# Matching a target bulk modulus within a set of crystals that contain silver

Which of 11 crystals that contain silver has a bulk modulus of 221.38 GPa, within 4.00 GPa? To find out, we calculate the bulk modulus for one candidate after another with PBEsol in the unnamed plane-wave code.

We start from the formation energy of each candidate, which earlier calculations provide, as shown in the following table.

| candidate | structure | formation energy (eV/atom) |
|---|---|---|
| Cu2AgAu | I4/mmm | 0.0050 |
| AlGaAg2S4 | Aem2 | -0.5901 |
| CdCuAgGeTe4 | I-4 | -0.1214 |
| CuAgIrRu | P3m1 | 0.1825 |
| ZrAg | P4/nmm | -0.1537 |
| Zn2AlAgSe2S2 | Fmm2 | -0.6945 |
| Al2CuAg | P4/mmm | -0.0580 |
| InAg2Au | P3m1 | -0.0060 |
| Mg2AgAu | P4/mmm | -0.4314 |
| Ba2Ag2SbP | P-6m2 | -0.7558 |
| Zn2GaAgS4 | I-42m | -0.6743 |

To pick candidates, we rely on what earlier results for crystals that contain silver show: those with a higher formation energy mostly also have a higher bulk modulus.

1. The search begins with CdCuAgGeTe4, at 50.10 GPa.
2. Because the result is too low, we choose CuAgIrRu next, whose formation energy of 0.1825 eV/atom is higher. Its value is 219.74 GPa.

This is the crystal we were looking for, so the search ends here, after two runs.